To find the strain along [11-20] under uniaxial stress that gives AlN (wurtzite) a maximum zone-centre phonon frequency without LO shift of 730.5 cm⁻¹ within 0.4 cm⁻¹, I ran a series of LDA calculations with SIESTA 5.4.2. Only a fixed set of settings could be run, namely -1, 0, +1 and +2 %.

A first run at 0 % resulted in 733.3 cm⁻¹.

The value was too high. Since one run alone does not indicate the direction, a second run followed at +1 %, giving 730.3 cm⁻¹.

The result meets the target of 730.5 cm⁻¹ within the tolerance, which ended the search after two runs.

Interpolating between the runs, exactly 730.5 cm⁻¹ would be reached at about +0.93 %.